A search was undertaken among 8 crystals of four elements for a maximum zone-centre phonon frequency without LO shift of 271.2 cm⁻¹, within 10.0 cm⁻¹. Candidates are treated individually, with PET-OMat-S in UPET 0.3.1. The known values of mean atomic mass for the candidates are collected in the table below.

| candidate | mean atomic mass (u) |
|---|---|
| KLaTeS (R3m) | 84.42 |
| GaInBiP (Pmm2) | 106.12 |
| Ca2TiNiO6 (P4/mmm) | 28.27 |
| Cs3NbAl2B3 (P-62m) | 64.23 |
| Ga2InAs2P (I-4m2) | 72.51 |
| FeCuSn2O6 (R3) | 45.28 |
| Mg2Cd3TeSe4 (Cm) | 82.93 |
| FeCoNiPd (Pmmm) | 69.97 |

Within crystals of four elements, earlier results suggest that the maximum zone-centre phonon frequency without LO shift is mostly lower where the mean atomic mass is higher. The candidates are chosen with this in mind.

The first candidate is Cs3NbAl2B3, whose maximum zone-centre phonon frequency without LO shift comes out as 565.2 cm⁻¹.

The result lies above the target. Accordingly, KLaTeS was selected, whose mean atomic mass of 84.42 u is higher. Its calculation yielded 196.8 cm⁻¹.

A straight line through the last two results places the target at a mean atomic mass of about 80.34 u. Of the remaining candidates, Mg2Cd3TeSe4 comes nearest, at 82.93 u, and it gave 278.4 cm⁻¹.

The result matches the target of 271.2 cm⁻¹, so this is the crystal that was looked for.